## Tuning the minimum optical phonon frequency of LaAl3Au (I4mm) by pressure

Question: at which pressure does the minimum optical phonon frequency of LaAl3Au (I4mm) reach 83.5 cm⁻¹, within 0.4 cm⁻¹? The answer is obtained from PBEsol calculations in GPAW. Calculations are available only at 0, 1.5, 3 and 6 GPa.

Starting at 0 GPa, the value obtained is 81.4 cm⁻¹. The value from the first run, taken at the outermost setting, was too low. This left one side of the range open, and 1.5 GPa was tried next, with the result 83.7 cm⁻¹. The deviation from the target 83.5 cm⁻¹ is within the tolerance, so the search stops here. The setting for exactly 83.5 cm⁻¹, interpolated from the runs, is about 1.37 GPa.